Biaxial strain in the (0001) plane as a control of the density in AlBPN (P-6m2)

Using PBE+D3(BJ) in VASP, we search for the biaxial strain in the (0001) plane at which AlBPN (P-6m2) has a density of 2.486 g/cm³, to within 0.005 g/cm³. Calculations are available only at -0.75, 0, +0.75 and +1.5 %.

The calculation at 0 %, the starting point, gives 2.453 g/cm³. The value so far is too low. Since stretching a crystal usually lowers its density, the next run used −0.75 %, which gave 2.485 g/cm³. The target of 2.486 g/cm³ is thus met within the tolerance, and the search stops here.